Using PET-OMat-S in UPET 0.3.1, I searched for the biaxial strain in the (0001) plane at which SiC (R3m) has an in-plane stress of −9.147 GPa, with a tolerance of 0.900 GPa. It should be said that runs could only be carried out at -1.5, -0.75, +0.75 and +1.5 %, and no intermediate settings were considered.

I started at +1.5 %, which gives 8.005 GPa. It is known that more stretching needs more tensile stress. As the result up to this point was too high, this pointed towards +0.75 %, which gave 4.144 GPa. The last two runs, joined by a straight line, point to about −1.83 %. At −1.5 %, the closest setting to that, the value is −9.280 GPa. This is close enough to −9.147 GPa to meet the tolerance, and so the search ended.